### Which strain along [11-20] under uniaxial stress brings the minimum direct gap of MgZnCd2S4 (P3m1) to its target value

For MgZnCd2S4 (P3m1) we set out to find the strain along [11-20] under uniaxial stress at which its minimum direct gap reaches 1.606 eV, within 0.006 eV, by calculation with PBE in ABINIT 10.8.3. Structural relaxation had already been carried out with PBEsol before these values were calculated. Only the settings -3.6, -2.4, -1.2 and 0 % were available for runs, and no values between them have been computed.

Our starting point was 0 %, where the calculation gave 1.645 eV.

Since the first result was too high and had come from a setting at the edge of the range, every remaining candidate lay on a single side of it. The search moved to −2.4 %, and this run gave 1.567 eV.

A linear estimate from the latest two points places the target at roughly −1.2 %, and the run at the nearest setting, −1.2 %, returned 1.609 eV.

That is close enough to the target of 1.606 eV, and no further runs were needed.

The following table gathers the runs covered so far and keeps them in the order in which they were done.

```
strain (%)  minimum direct gap (eV)
0                             1.645
−2.4                          1.567
−1.2                          1.609
```